We have 11 crystals that contain nitrogen and want one whose band gap is 1.35 eV, plus or minus 0.10 eV. One candidate at a time, we calculate it with WC in SIESTA. Just so it's clear, the relaxation of the structures was done earlier, with PBEsol.

What we already know for every candidate is the mean atomic mass, listed here.

<table>
<tr><th>candidate</th><th>mean atomic mass (u)</th></tr>
<tr><td>ScAlN2 (P3m1)</td><td>25.0</td></tr>
<tr><td>LaTaN2O (Fmmm)</td><td>72.8</td></tr>
<tr><td>AlInBN3 (P2_1)</td><td>32.4</td></tr>
<tr><td>ZrGe2N4 (R3m)</td><td>41.8</td></tr>
<tr><td>YInN2 (I4_1/amd)</td><td>57.9</td></tr>
<tr><td>AlGaAsN (P3m1)</td><td>46.4</td></tr>
<tr><td>MgSiN2 (Pna2_1)</td><td>20.1</td></tr>
<tr><td>Ti4Al2CN (P-3m1)</td><td>33.9</td></tr>
<tr><td>VMo3N4 (P-6m2)</td><td>49.4</td></tr>
<tr><td>Al2GaN3 (P3m1)</td><td>27.6</td></tr>
<tr><td>CdGeN2 (P3m1)</td><td>53.3</td></tr>
</table>

We can lean on what is known for crystals that contain nitrogen. There, those with a higher mean atomic mass have mostly shown a smaller band gap, and this guides the choice.

The first candidate is LaTaN2O, which gives 0.58 eV.

The result is below the target, so we pick a crystal with a lower mean atomic mass, namely YInN2 at 57.9 u, and get 1.29 eV.

Since the result is within the tolerance of the target value, this is the crystal we wanted.